**Screening silver-doped crystals for a target change in volume per atom**

Among 9 silver-doped crystals, the aim is a change in volume per atom of -1.33 % within 0.10 %. Candidates are calculated one after another with r2SCAN in the unnamed plane-wave code.

From earlier calculations, the distance to the site's neighbours of every candidate is already known, as listed below.

| candidate | crystal structure | defect | mean distance to neighbours (Å) |
|---|---|---|---|
| LaAlO3 | R-3c | Ag-doped, cell of 40 atoms | 2.091 |
| NbN | WC type | Ag-doped, cell of 54 atoms | 2.392 |
| Ti | P6/mmm | Ag-doped, cell of 36 atoms | 2.981 |
| Cu2GeO4 | I4_1/amd | Ag-doped, cell of 28 atoms | 2.112 |
| SrCu2O3 | Cmmm | Ag-doped, cell of 36 atoms | 2.106 |
| MgZnTe2 | R3m | Ag-doped, cell of 32 atoms | 2.774 |
| Mg2Zn5O7 | R3m | Ag-doped, cell of 42 atoms | 2.214 |
| Mg6AlSn | P-6m2 | Ag-doped, cell of 24 atoms | 3.067 |
| ZrWMo2Si4 | Pmm2 | Ag-doped, cell of 32 atoms | 2.583 |

In earlier results for silver-doped crystals, those with a larger distance to the site's neighbours were mostly the ones with a smaller change in volume per atom. This is used to pick the next candidate.

First comes Ag-doped SrCu2O3, whose change in volume per atom comes out as 1.34 %. Since the result is too high, the next candidate has a larger distance to the site's neighbours. Ag-doped MgZnTe2, with 2.774 Å, gives 0.57 %. Too high. Moving to a larger distance to the site's neighbours, the next choice is Ag-doped Mg6AlSn (3.067 Å), which yields -1.27 %. Since the result falls within the tolerance of the target, this crystal is the answer and the search ends.